Strain along [11-20] under uniaxial stress needed for a given minimum direct gap in SnS2 (CdI2 type)

At what strain along [11-20] under uniaxial stress does the minimum direct gap of SnS2 (CdI2 type) come to 2.560 eV, within a tolerance of 0.002 eV? Calculations with G0W0@PBE in VASP are used to find out. The crystal structures used here had been relaxed beforehand with PBE+D3(BJ). For this question the available runs cover -3, -2, -1 and 0 % only.

The search begins at -2 %, where the result is 2.564 eV. Since the result is too high and one run cannot indicate the direction, -3 % is tried next, with the result 2.566 eV.

A straight line through the last two runs reaches the target at about 0.0 %. The nearest available setting is 0 %, which gives 2.445 eV. The target lies between the results at -2 % and 0 %, so the next run is at -1 %, between the two, and gives 2.560 eV. The result lies within the allowed deviation from the target, so the search ends after four runs.